# A target formation energy among crystals that contain barium

This search asks which of 9 crystals that contain barium has a formation energy of -3.07 eV/atom, within 0.09 eV/atom. We calculate the formation energy with SevenNet-l3i5 in SevenNet, one candidate at a time. We already know the mean atomic mass of every candidate, as the following table shows.

| candidate | structure | mean atomic mass (u) |
|---|---|---|
| Ba2GeSnO6 | P4/mmm | 56 |
| Ba2SiO4 | I4/mmm | 52 |
| Ba2SnPbSe6 | P4/mmm | 107 |
| BaCaHf2O6 | Pmm2 | 63 |
| BaSc2HfO6 | R32 | 50 |
| Ba3ZrHfSnO9 | Amm2 | 63 |
| Ba2ZrSnSe6 | P4/mmm | 96 |
| BaSrAs | I4/mmm | 100 |
| BaSrHfSnO6 | F-43m | 62 |

The search draws on a trend from earlier results: crystals that contain barium with a higher mean atomic mass mostly have a higher formation energy. For Ba2SnPbSe6, the first candidate, the calculation yields -0.82 eV/atom. Since the value is too high, we move to a lower mean atomic mass and calculate BaSc2HfO6 (50 u), which yields -3.18 eV/atom. A linear estimate from the last two results places the target near a mean atomic mass of 53 u. The closest remaining candidate is Ba2SiO4, at 52 u, which yields -2.62 eV/atom. The results so far and the search rule suggest that the wanted crystal should have a mean atomic mass between 50 u and 52 u. No untried candidate falls in this range, so the search stops here. Across three runs, the closest value is -3.18 eV/atom, for BaSc2HfO6.